The task is to find, among 9 crystals of space group R3m, a crystal whose effective electron mass is 0.24 mₑ within 0.05 mₑ. The calculations use HSE06+D3 in VASP 6.6.1. They are done one candidate at a time.

The following table lists the minimum direct gap of the candidates. All values come from earlier calculations.

| candidate | minimum direct gap (eV) |
|---|---|
| SeCO | 5.48 |
| Bi2Te3 | 0.71 |
| InBiTe3 | 1.25 |
| GaSe | 1.89 |
| MoH3F3 | 4.70 |
| InBiSe3 | 1.38 |
| CSO | 6.37 |
| MoSe2 | 2.04 |
| InBiS3 | 1.90 |

For crystals of space group R3m, minimum direct gap and effective electron mass tend to rise together. A larger minimum direct gap mostly means a larger effective electron mass. This trend steers the search.

Starting with MoSe2, we obtain 0.54 mₑ.

The result is too high. InBiTe3 has a smaller minimum direct gap, namely 1.25 eV. It comes out at 0.19 mₑ.

This is the crystal we were looking for. Its result matches the target, 0.24 mₑ.